The aim here is to find the share of Si replaced by Ge at which PtSi2 (fluorite) has a lattice parameter a of 5.9232 Å, within 0.0100 Å. The lattice parameter a was calculated with SevenNet-l3i5 in SevenNet. Only the settings 0, 37.5, 62.5, 75 and 100 % are accessible in these calculations.

The search begins at 37.5 %, with a result of 5.8618 Å. Because the value is too low and one run gives no direction, we made a second run at 0 %. This yields 5.7872 Å. A straight line through the last two runs reaches the target at about 68 %. The nearest available setting is 62.5 %, which gives 5.9254 Å. This is within the tolerance of the target, and the search ends here.